In this example, the question is at which pressure the lattice parameter a of CsPbHCO3 (P-6m2) reaches 5.471 Å, within 0.007 Å. To answer it, we run calculations with PET-OMat-S in UPET 0.3.1. Keep in mind that runs can only be done at the following settings: 0, 1.5, 3 and 4.5 GPa.

Our first try is at 0 GPa, and it gives 5.524 Å.

So far the value is too high. Since pressure usually shortens the lattice parameters, the next setting should lie on the side this points to, so we try 3 GPa. It gives 5.418 Å.

A straight line through the last two runs reaches the target at about 1.5 GPa. The nearest available setting is 1.5 GPa, which gives 5.467 Å.

Since this lies within the tolerance, no further runs are needed.